At which share of O replaced by S does the lattice parameter b of CaZrO3 (Pnma) reach 8.020 Å, within 0.080 Å? Calculations with PBE in VASP answer this. Runs can only be done at 0, 16.7, 91.7 and 100 %. Nothing in between is available.

A first run at 100 % gives a value of 9.645 Å.
With the first run at an extreme setting giving too high a value, there was only one way to go, and 16.7 % was run next, giving 9.002 Å.
The target is still ahead in the same direction. At 0 %, the result is 8.073 Å.
This lies within the tolerance, and the search ends.

For reference, the runs are collected here in the order in which they were carried out.

```json
[
  {"share replaced (%)": 100, "b (Å)": 9.645},
  {"share replaced (%)": 16.7, "b (Å)": 9.002},
  {"share replaced (%)": 0, "b (Å)": 8.073}
]
```